At which biaxial strain in the (010) plane does the mean nearest-neighbour distance of WSiGe (C2/m) reach 2.589 Å, within 0.004 Å? Calculations with r2SCAN in VASP 6.6.1 answer this. We can compute results at -2.4, -1.2, 0, +1.2 and +2.4 %, and at no other setting.

At 0 %, the first run yields 2.610 Å. The current result is too high. Because stretching a crystal usually moves its atoms apart, the search turned to -1.2 %, which gave 2.590 Å. This matches the target within the tolerance, so the search ends after two runs.